Tuning the strain normal to the plane of Al3GaInN5 (R3m) by biaxial strain in the (0001) plane

Using VASP with PBE, we search for the biaxial strain in the (0001) plane giving Al3GaInN5 (R3m) a strain normal to the plane of 0.64 %, within 0.08 %. We can run at -2, -1, +1 and +2 % only.

First, at -1 %: 0.41 %.

The value so far is too low. Since a crystal that is stretched in a plane usually gets thinner across it, the next run uses -2 %, which gives 0.83 %. Since 0.64 % falls between the results for the neighbouring settings -2 % and -1 %, and neither is within the tolerance, the search stops here. The nearer result is that of -2 %, 0.83 %. A straight line between the two reaches the target at roughly -1.5 %.